## Finding the share of Zr replaced by Ta that gives Zr3Au (Pm-3n) a prescribed density

At what share of Zr replaced by Ta does the density of Zr3Au (Pm-3n) come to 17.5 g/cm³? A result within 0.4 g/cm³ is accepted, and each run is made with PBEsol in VASP 6.6.1. It is assumed that runs are possible at 0, 33.3, 66.7, 83.3 and 100 % and at no other settings.

The first run, at 83.3 %, gives 16.2 g/cm³. A value below the target is obtained, and a second point is needed to see the trend. At 66.7 %, the result is 14.8 g/cm³. A straight-line estimate from the last two runs gives approximately 99 %. The nearest possible setting, 100 %, is taken, and a value of 17.7 g/cm³ results. This value is accepted, as it lies within the tolerance of the target.